Using r2SCAN in VASP, we search 11 films with (001) faces that contain carbon for one with a density of states near the Fermi level of 0.14 states/eV per atom, allowing a deviation of 0.02 states/eV per atom. Candidates are calculated one at a time. The mean nearest-neighbour distance of each candidate is known from earlier calculations and is listed below.

```
candidate,crystal structure,film,mean nearest-neighbour distance (Å)
Zr2TaC2N(001),I4/mmm,13.7 Å,2.20
VC(001),rock salt,16.5 Å,2.03
Hf3Nb2C5(001),–,"12 Å, Nb at the surface",2.19
PaC2(001),I4/mmm,9.1 Å,1.68
Nb2VCN2(001),I4/mmm,6.7 Å,2.10
Hf2NbC3(001),I4/mmm,20.4 Å,2.24
ZrTa2C3(001),I4/mmm,20.3 Å,2.21
TaC(001),rock salt,11.1 Å,2.18
Zr2Hf3C5(001),–,"12 Å, Zr at the surface",2.29
Nb3CN2(001),Immm,9.4 Å,2.12
ZrC(001),rock salt,9.3 Å,2.30
```

Earlier results for films with (001) faces that contain carbon show that those with a larger mean nearest-neighbour distance mostly have a lower density of states near the Fermi level. We use this to guide the choice of the next candidate.

For Nb3CN2(001), the first candidate, the calculated density of states near the Fermi level is 0.45 states/eV per atom. Too high. The next choice is ZrC(001), with a larger mean nearest-neighbour distance of 2.30 Å, and it yields 0.14 states/eV per atom. With a result this close to 0.14 states/eV per atom, this crystal is the answer, found after two runs.